Finding the strain along [001] under uniaxial stress that gives HfSeS (P2/m) the wanted density

Using PET-OMat-S+D3(BJ) in UPET 0.3.1, we look for the strain along [001] under uniaxial stress at which the density of HfSeS (P2/m) equals 6.987 g/cm³ to within 0.004 g/cm³. Keep in mind that calculations are available only at -1, -0.5, 0, +0.5 and +1 %, so the answer has to be one of these settings.

The calculation at 0 % comes out at 6.966 g/cm³. So far the result is too low. Recall that stretching a crystal usually lowers its density. Following that, we try -1 % next and obtain 7.010 g/cm³. Fitting a straight line to the last two results suggests -0.48 %. Rounding to the nearest available setting, we run -0.5 % and get 6.988 g/cm³. This is within the tolerance, so the search stops here.